Problem: find a crystal among 16 crystals of three elements with a volume per atom of 26.04 Å³, within 0.90 Å³. Method: calculate the volume per atom with PBEsol in VASP 6.6.1, candidate by candidate. We already know the mean atomic mass of each candidate. The values are these:

\begin{tabular}{lr}
\hline
candidate & mean atomic mass (u) \\
\hline
LiAg5I6 (P31m) & 109 \\
Al3CoNi2 (P2\_1/m) & 43 \\
ScInN2 (P-4m2) & 47 \\
SiGe4C3 (P3m1) & 44 \\
CrRuB8 (P2/m) & 24 \\
NiPtGe2 (Pmc2\_1) & 100 \\
Mg2Zn3S5 (R3m) & 41 \\
Na5Br2Cl3 (Immm) & 38 \\
V2In3As3 (R32) & 84 \\
ZrSn3Te8 (R-3m) & 122 \\
Pb3BiN (Pm-3m) & 169 \\
AlCu2Ag (Imm2) & 65 \\
Lu2Al8Co (P4/mmm) & 57 \\
Si4GeC3 (Pm) & 28 \\
Pd3Bi2S2 (R-3m) & 114 \\
La2I3Br3 (P-6) & 112 \\
\hline
\end{tabular}

Among crystals of three elements, a higher mean atomic mass mostly goes with a larger volume per atom, according to earlier results. We use this to choose the next candidate.

1. Our first choice is Si4GeC3, and its volume per atom is 12.27 Å³.
2. The value falls short of the target, which points to a crystal with a higher mean atomic mass. NiPtGe2 has 100 u, and its calculation gives 14.63 Å³.
3. Since the value is too low, we choose Pb3BiN, whose mean atomic mass is higher, at 169 u. Its result is 25.43 Å³.

This is the crystal we were looking for, so the search ends here.